For CuPt (R-3m), the biaxial strain in the (0001) plane required for a density of 15.610 g/cm³ within 0.030 g/cm³ is located by successive PET-MAD-S 1.6 runs in UPET 0.3.1. Calculations are available only at the following settings: 0, +1, +2 and +3 %.

The first run, at 0 %, gives 15.786 g/cm³.
It is known that stretching a crystal usually lowers its density. As the value so far is too high, the search moves to +1 %, which gives 15.614 g/cm³.
With this result inside the tolerance, the search concludes after two runs.